At what strain along [001] under uniaxial stress does the density of HfCoNiSi2 (I-4m2) come to 8.560 g/cm³, within 0.007 g/cm³? I answered this with MACE-MPA-0 calculations in MACE. It should be said that runs could only be carried out at -3, -1.5, 0, +1.5 and +3 %, and no intermediate settings were considered.

I started at 0 %, which gives 8.628 g/cm³.

It is known that stretching a crystal usually lowers its density. As the result up to this point was too high, this pointed towards +3 %, which gave 8.556 g/cm³.

This lies close enough to the target of 8.560 g/cm³, and the search was therefore stopped after two runs.